Screening crystals of space group P-3m1 for a prescribed volume per atom

Among 15 crystals of space group P-3m1, one is to be found whose volume per atom equals 35.79 Å³ within a tolerance of 1.00 Å³. The candidates are calculated one after another, with PBE in the unnamed plane-wave code.

Below, each candidate is listed together with its known mean atomic mass.

| candidate | mean atomic mass (u) |
|---|---|
| Zn6O | 58.33 |
| Ba3Bi2 | 165.99 |
| Cu | 63.55 |
| Mo2H3 | 38.98 |
| Cd2S3 | 64.20 |
| Ge2SnSe3 | 83.48 |
| Ca3Sn3N2 | 63.05 |
| Mo | 95.95 |
| Te | 127.60 |
| Rb2BaS2 | 74.48 |
| Sb3S5 | 65.70 |
| Al2Cu | 39.17 |
| Ti2H3 | 19.75 |
| Al3FeCo2 | 42.44 |
| Ca2B3 | 22.52 |

The selection is guided by earlier results for crystals of space group P-3m1, in which a higher mean atomic mass mostly accompanies a larger volume per atom.

The first candidate is Cu, and its volume per atom is found to be 12.00 Å³.

A value below the target calls for a crystal with a higher mean atomic mass. The choice falls on Ba3Bi2 (165.99 u), which yields 47.62 Å³.

The linear estimate from the last two results is a mean atomic mass of about 131.97 u. Since Te, at 127.60 u, is the closest candidate remaining, it is calculated next, giving 35.76 Å³.

This result is within the tolerance of the target, so the search among the crystals is complete.